Using UPET 0.3.1 with PET-OMAD-S, the substitution energy is calculated for candidates from 11 cadmium-doped crystals, one at a time, until one reaches -0.45 eV within 0.06 eV.

The change in volume per atom of each candidate is known from earlier calculations and is listed below.

| candidate | crystal structure | defect | change in volume (%) |
|---|---|---|---|
| La2Mg17 | P6_3/mmc | Cd-doped, cell of 38 atoms | -0.580 |
| Ag3Bi | Cu3Au type | Cd-doped, cell of 32 atoms | -1.448 |
| GeSb2Te4 | R-3m | Cd-doped, cell of 28 atoms | -0.559 |
| InAs | zinc blende | Cd-doped, cell of 32 atoms | -0.127 |
| Nb2AlC | P6_3/mmc | Cd-doped, cell of 32 atoms | 0.941 |
| Mg3Sc | Cu3Au type | Cd-doped, cell of 32 atoms | -0.600 |
| MgZn2 | P6_3/mmc | Cd-doped, cell of 36 atoms | 0.076 |
| InAlSb2 | R3m | Cd-doped, cell of 28 atoms | 0.868 |
| TiAl5Ru6 | Cmmm | Cd-doped, cell of 36 atoms | 1.250 |
| TiAl6Mo | C2/m | Cd-doped, cell of 24 atoms | 1.286 |
| Tl2BiSbTe4 | P-1 | Cd-doped, cell of 32 atoms | -1.669 |

In earlier work on cadmium-doped crystals, those with a larger change in volume per atom were mostly found to have a higher substitution energy. Candidates are picked with this in mind. Starting with Cd-doped Nb2AlC gives a substitution energy of 1.05 eV. This is too high, so a crystal with a smaller change in volume per atom comes next: Cd-doped Mg3Sc, whose change in volume per atom is -0.600 %. It gives -0.43 eV. This crystal is therefore the one being looked for.